Which shear strain between [010] and [100] gives NaScSe2O6 (Pnma) the minimum direct gap I wanted

At what shear strain between [010] and [100] does NaScSe2O6 (Pnma) reach a minimum direct gap of 5.401 eV, within 0.004 eV? I worked it out with HSE06 calculations in VASP 6.6.1. I took the crystal structures from an earlier relaxation with r2SCAN and did not relax them again. Keep in mind that I can only compute at 0, +2.25, +4.5 and +6.75 %.

My first run was at 0 %, which gives 5.408 eV. With the first run placed at one end of the range of settings and its result too high, all remaining candidates lie on a single side. Among them, +2.25 % comes next, and it gives 5.399 eV. That is within the tolerance, so I stopped there.